This search targets a minimum direct gap of 3.04 eV (within 0.10 eV) among 10 crystals that contain lithium. I calculate candidates one by one with HSE06 in VASP 6.6.1. The geometries come from an earlier relaxation with PBE, not from the method used for the properties.

The following table lists the mean atomic mass of all candidates, which is known beforehand.

```
candidate,mean atomic mass (u)
Li3VTe4O12 (P1),39
NaLiTe2 (P6_3/mmc),71
Li2TiCu2S4 (I-42m),35
LiNiClO6 (P312),22
LiYTe2 (R3m),88
SrLiN (P4_2/mmc),36
Li2TiO3 (C2/c),18
Li4AgCl5 (I4/mmm),31
NaLi2HfCuSe4 (P-42m),66
NaLiSe2 (P6_3/mmc),47
```

Since earlier results for crystals that contain lithium mostly pair a higher mean atomic mass with a smaller minimum direct gap, I use the mean atomic mass to pick which candidate to try. The first candidate is LiYTe2, for which I obtain 2.82 eV. Since the value is too low, the next candidate should have a lower mean atomic mass. I take NaLiTe2 (71 u), which yields 0.62 eV. With NaLiTe2, the value moved away from the target. Evidently the mean atomic mass is not the only factor at play. With the result below the target, I move to Li4AgCl5, whose mean atomic mass of 31 u is lower. The calculation gives 5.46 eV. A straight line through the last two results puts the target at a mean atomic mass of about 51 u. Of the remaining candidates, NaLiSe2 (47 u) comes closest and gives 1.13 eV. From a linear estimate based on the last two results, I expect the target near a mean atomic mass of 40 u. The nearest remaining candidate is Li3VTe4O12, at 39 u, which yields 3.04 eV. This crystal is the one sought, as its value is close enough to 3.04 eV to meet the tolerance.